The question was at which biaxial strain in the (0001) plane the shear modulus of AlN (wurtzite) reached 106.5 GPa, within 0.6 GPa. I answered it with calculations using PBEsol in Quantum ESPRESSO. I was limited to runs at 0, +1.5, +3 and +4.5 %, so no intermediate settings were tried.

I started at 0 %, which gave 119.3 GPa. The result from the first run, made at an end setting, was too high. Because no setting existed past that end, the search could only continue in one direction, and +3 % gave 112.9 GPa. The step was in the right direction but too small. Going further to +4.5 % gave 106.7 GPa. That matched the target of 106.5 GPa within the tolerance, so I stopped.